At which strain along [001] under uniaxial stress does the density of TiGa5Co (P4/mmm) reach 7.288 g/cm³, within 0.005 g/cm³? We answer this with PET-OMAD-S calculations in UPET. Our calculations admit no settings other than -2, -1, 0, +1 and +2 %.

We begin at +2 % and obtain 7.261 g/cm³. So far the value is too low. Given that stretching a crystal usually lowers its density, the search turns to +1 %, where the calculation yields 7.289 g/cm³. This lies within the tolerance, and the search ends after two runs. The runs, interpolated, give 7.288 g/cm³ exactly at about +1.04 %.